Among 13 crystals of space group Cm that contain germanium, we search for one with a transverse speed of sound of 3.3 km/s within 0.1 km/s, calculating each candidate separately with MACE-MPA-0 in MACE.

The following table gives the known mean atomic mass of each candidate.

| candidate | mean atomic mass (u) |
|---|---|
| Y2HfGeO7 | 49 |
| Ge7Sn | 78 |
| Si13Ge | 31 |
| Si4GeSn | 51 |
| Ta3WSi4Ge4 | 94 |
| Si7Ge8Sn | 56 |
| GePb3C2 | 120 |
| Si2Ge4Sn3C | 71 |
| SiGe4Sn3C2 | 70 |
| Sc4HfSi2GeO14 | 32 |
| MgGeO3 | 29 |
| SiGeSN2 | 32 |
| Ge3Pb | 106 |

The choice was guided by earlier results for crystals of space group Cm that contain germanium, among which those with a higher mean atomic mass mostly have a lower transverse speed of sound.

The first calculation, for Ge7Sn, gives 2.7 km/s. Since the value is too low, the next candidate is Si7Ge8Sn, with a lower mean atomic mass of 56 u. Its result is 3.0 km/s. This is too low, so a crystal with a lower mean atomic mass is next: Y2HfGeO7, whose mean atomic mass is 49 u. It gives 2.6 km/s. Contrary to the rule of thumb, the result for Y2HfGeO7 is further from the target. This means the mean atomic mass is not all that counts, and another candidate is needed. Since the value is too low, the next candidate is Si13Ge, with a lower mean atomic mass of 31 u. Its result is 4.4 km/s. This is too high, so a crystal with a higher mean atomic mass is next: Sc4HfSi2GeO14, whose mean atomic mass is 32 u. It gives 3.4 km/s. The search stopped here, since this crystal gives the required value within the tolerance.